The goal is a volume per atom of 21.267 Å³, within 0.200 Å³, for Ti3WTe3Se5 (P3m1), and the setting we vary is the share of Te replaced by S. All runs use rVV10 in the unnamed plane-wave code. Only the settings 0, 33.3, 66.7 and 100 % are available for runs, so the search is limited to these.

The search begins at 66.7 %, where the value is 22.378 Å³. The value is too high, and one run cannot show which direction helps, so we add a run at 100 %, giving 21.247 Å³.

This meets the tolerance, and the search is finished. If we interpolate between the runs, the value would be exactly 21.267 Å³ at roughly 99.4 %.